### Strain along [010] under uniaxial stress and the transverse strain of CoCuSiGe (Pmc2_1)

For CoCuSiGe (Pmc2_1), we look for the strain along [010] under uniaxial stress at which the transverse strain equals 0.9 % within a tolerance of 0.1 %. The answer is found by running AM05 calculations in SIESTA at several settings. The settings available for runs are -2.4, -1.2, +1.2 and +2.4 %, and each run uses exactly one of them.

The first run, at +1.2 %, gives -0.4 %. The value so far was too low, and since a crystal that is stretched in one direction usually shrinks across it, the search moved to -1.2 %, which gave 0.4 %. A straight line through the last two runs reaches the target at about -2.7 %. The nearest available setting is -2.4 %, and the run there gives 0.8 %. This is within the tolerance of the target, so the search ended here after three runs.